Setting the volume per atom of GaB4P5 (Cm) by varying the biaxial strain in the (001) plane

At which biaxial strain in the (001) plane does the volume per atom of GaB4P5 (Cm) reach 13.501 Å³, within 0.040 Å³? Runs with PET-OMat-S in UPET 0.3.1 answer this. Only the settings -1.2, 0, +1.2 and +2.4 % are available for calculation, and no values in between can be run.

The first run, at 0 %, gives 13.248 Å³. It is known that stretching a crystal usually gives it more volume. Because the current value is too low, the next run used +2.4 % and obtained 13.748 Å³. The last two runs, joined by a straight line, point to about +1.2 %. At +1.2 %, the nearest available setting, the result is 13.502 Å³. Since the result is within the tolerance, the search ends.

For reference, the runs described so far are listed below in the order of their execution.

| strain (%) | volume per atom (Å³) |
|---|---|
| 0 | 13.248 |
| 2.4 | 13.748 |
| 1.2 | 13.502 |